We sought, among 11 crystals that contain arsenic, a crystal with a bulk modulus of 55.7 GPa to within 2.0 GPa. Candidates were calculated one after another with PET-MAD-S 1.6 using UPET 0.3.1.

Earlier calculations provide the volume per atom for all candidates, as summarised below.

```
candidate    structure  volume per atom (Å³)
Ga3AsPN           Imm2                  17.7
AlGaAsN           Pmm2                  16.1
AlIn2As2P           Cm                  25.5
Cd4GeSn3As8         C2                  27.6
Al2Ga2InAs5       Imm2                  23.9
Al2In4As3N3         Cm                  19.3
CdGeAs2          I-42d                  25.3
B5As2P3             C2                  12.4
AlIn4As2P3         R3m                  25.7
Zr2As3S12N          Pm                  25.2
Al8Sb3As2P3       P3m1                  24.3
```

Among crystals that contain arsenic, a larger volume per atom has mostly been found together with a lower bulk modulus in earlier results, and the selection of candidates was guided accordingly.

We began with AlIn2As2P, for which the bulk modulus is 63.4 GPa.

As the result exceeds the target, we turned to a crystal with a larger volume per atom, namely AlIn4As2P3 (25.7 Å³), which yields 64.0 GPa.

The value for AlIn4As2P3 departs further from the target, against the expected trend, so the volume per atom evidently does not determine the outcome alone. Since the result is too high, Cd4GeSn3As8, whose volume per atom is larger at 27.6 Å³, was calculated next, giving 55.3 GPa.

With the tolerance met, this crystal is identified as the one sought.